# Worked example: a target effective electron mass among crystals of space group Cm

Exercise: which of 9 crystals of space group Cm has an effective electron mass of 0.068 mₑ, within 0.010 mₑ? The effective electron mass is calculated with PBEsol in GPAW 26.7.0, one candidate at a time.

Start from band gap, known for each candidate from earlier calculations.

| candidate | band gap (eV) |
|---|---|
| Mg6BiAs3 | 0.40 |
| AlIn5P6 | 0.89 |
| Cs4Si2As3P | 1.07 |
| ZnCd4SeS4 | 0.92 |
| Ga2AsP | 0.95 |
| Zn3Al3AsP2S3 | 1.69 |
| Na2CdSnSe3S | 0.82 |
| Lu2HfSiO7 | 4.32 |
| K4AgAuP2 | 0.97 |

For crystals of space group Cm, earlier results show that those with a larger band gap mostly have a larger effective electron mass, so the choice follows band gap.

Calculating Na2CdSnSe3S first yields an effective electron mass of 0.186 mₑ.

The result is above the target, so we move to a smaller band gap and take Mg6BiAs3, at 0.40 eV. Result: 0.061 mₑ.

This crystal meets the tolerance and ends the search.